The task is to find, among 12 crystals that contain gallium, a crystal whose minimum direct gap is 3.36 eV within 0.10 eV. Each candidate is calculated in turn with rev-vdW-DF2, using CP2K 2026.2. The crystal structures had been relaxed beforehand with PBEsol. The mean atomic mass of each candidate is already known and is given in the table below.

| candidate | mean atomic mass (u) |
|---|---|
| Ba3NbGa3Si2O14 (P321) | 43.23 |
| Al3GaO6 (R3) | 24.67 |
| Ga2SeS2 (Cc) | 56.51 |
| Al2GaIn3N6 (P3m1) | 46.02 |
| Ga5Sb2AsP2 (Cm) | 72.90 |
| GaAlN2 (Cm) | 31.18 |
| Al7GaN8 (Pmm2) | 23.17 |
| AlGaO3 (Cm) | 28.94 |
| AlGa2In3P6 (P3m1) | 58.06 |
| VGaC2 (Cm) | 36.17 |
| GaAlP2 (P3m1) | 39.66 |
| Sc2GaN3 (Immm) | 33.61 |

In earlier results for crystals that contain gallium, those with a higher mean atomic mass have mostly had a smaller minimum direct gap, so we choose candidates with this in mind.

Starting with Sc2GaN3, the calculation gives 1.70 eV.

The target has not been reached, and so the next choice is Al7GaN8, with a lower mean atomic mass (23.17 u). This gives 3.31 eV.

This is the crystal that meets the target of 3.36 eV, and we stop after two runs.